**Screening crystals that contain calcium for a target minimum direct gap**

This search examines 12 crystals that contain calcium for a minimum direct gap of 4.4 eV, with a tolerance of 0.3 eV. Each candidate is calculated individually with DD-RSH-CAM, using VASP 6.6.1. Structural relaxation was carried out beforehand with a different method, HSE06. The following table gives the known mean atomic mass for every candidate.

```
candidate	mean atomic mass (u)
Ca2HfO4 (I4/mmm)	46.1
CaWS4 (I4_1/a)	58.7
Ca2PbO4 (I4/mmm)	50.2
CaSe (CsCl type)	59.5
CaHfN2 (P4/nmm)	61.6
Ca2ZrO4 (I4/mmm)	33.6
Ca2SnO4 (I4/mmm)	37.6
SrCaF4 (P4/mmm)	33.9
CaSiO3 (cubic perovskite)	23.2
CaSiAs2 (I-42d)	54.5
CaNbNO2 (P4mm)	35.8
Ca2GeO4 (I4/mmm)	31.0
```

Among crystals that contain calcium, a higher mean atomic mass has in earlier results mostly gone with a smaller minimum direct gap, and the selection is guided accordingly.

1. For Ca2GeO4, the first candidate, the minimum direct gap comes out as 7.1 eV.
2. This is too high, so a crystal with a higher mean atomic mass is taken next. The choice is Ca2SnO4, with a mean atomic mass of 37.6 u, and it gives 6.4 eV.
3. Drawing a straight line through the two most recent results, one expects the target at a mean atomic mass of roughly 56.5 u. Among those left, CaSiAs2 (54.5 u) is nearest, and its result is 2.1 eV.
4. A straight line through the last two results puts the target at a mean atomic mass of about 45.5 u. Of the remaining candidates, Ca2HfO4 comes closest, at 46.1 u, and gives 6.6 eV.
5. A linear estimate from the last two results places the target near a mean atomic mass of 50.2 u. The nearest remaining candidate is Ca2PbO4, with 50.2 u, which yields 4.4 eV.

This result matches the target within the tolerance, so the crystal is the one being looked for. The search required five runs.